Screening crystals of space group P-62m by elastic constant C12

We search 8 crystals of space group P-62m for an elastic constant C12 of 147.9 GPa, with a tolerance of 9.0 GPa, calculating one candidate at a time with MACE-MPA-0 in MACE.

From previous calculations we already know the mean nearest-neighbour distance of each candidate. These values are collected in the following table.

| candidate | mean nearest-neighbour distance (Å) |
|---|---|
| Hf3Sb2S3 | 2.626 |
| GaFe6Ge2 | 2.464 |
| Hf3Bi2S3 | 2.654 |
| TaMo2N3 | 2.197 |
| Hf3P2S3 | 2.550 |
| Ta2WN3 | 2.037 |
| Hf3As2S3 | 2.582 |
| Ta6As5P | 2.582 |

Previous work on crystals of space group P-62m shows that a larger mean nearest-neighbour distance mostly comes with a lower elastic constant C12, which gives us a sensible order in which to try the candidates.

1. First, Hf3Bi2S3 is calculated, giving an elastic constant C12 of 66.0 GPa.
2. The value lies below the target, and the next choice is therefore GaFe6Ge2, with a smaller mean nearest-neighbour distance of 2.464 Å. Its result is 139.8 GPa.

The target of 147.9 GPa is met within the tolerance, so this is the crystal we wanted.